Finding the thickness of a film with (101) faces that gives Ta2Co (I4/mcm) the wanted density of states near the Fermi level

This page tracks a search: what thickness of a film with (101) faces brings the density of states near the Fermi level of Ta2Co (I4/mcm) to 1.212 states/eV per atom, to within 0.001 states/eV per atom? The calculations use r2SCAN in VASP. A relaxation with PBE provides the crystal structures for these calculations. Only 3.9, 5.8, 7.7 and 9.7 Å are available as settings for the runs.

We begin with 9.7 Å, which gives 1.001 states/eV per atom. We begin at the edge of the range and get a value that is too low. This leaves one direction open, so we continue with 7.7 Å and obtain 1.057 states/eV per atom.

The direction is right but the step falls short. A run at 3.9 Å gives 1.212 states/eV per atom. That is close enough to the target of 1.212 states/eV per atom, and the search ends.